One candidate at a time, mBJ calculations in VASP are used to find which of 10 crystals of space group Cm reaches a band gap of 1.29 eV, to within 0.10 eV. Prior to these calculations, all structures had been relaxed with r2SCAN. Already available for all candidates is the mean atomic mass:

```
candidate     mean atomic mass (u)
LuAlGa2O6                     43.7
ZrSnPb2Se6                   109.8
Al3GaIn2Sb6                   92.6
AlGa2In3N6                    49.6
GeSnSb2Te4Se                 113.8
Mg2TiSiO6                     22.1
B3SbAsP                       43.3
AlIn3SbAsP2                   78.8
Ga3SbAsP                      72.8
Al3SbAsP                      51.4
```

For crystals of space group Cm, a higher mean atomic mass has mostly been found together with a smaller band gap in earlier results. The next candidate was selected on this basis.

The search begins with GeSnSb2Te4Se, which gives 0.00 eV. The value falls short of the target. A lower mean atomic mass is chosen, that of Al3GaIn2Sb6 (92.6 u), giving 1.01 eV. The target corresponds, by a straight line through the two latest results, to a mean atomic mass of about 86.7 u. AlIn3SbAsP2 is closest at 78.8 u. It gives 0.90 eV. The result for AlIn3SbAsP2 moved away from the target, against the rule of thumb. The mean atomic mass is therefore not all that counts. The search is continued. To raise the value, Ga3SbAsP is calculated (mean atomic mass 72.8 u, lower): 1.24 eV. This matches the target within the tolerance, and the search ends with this crystal.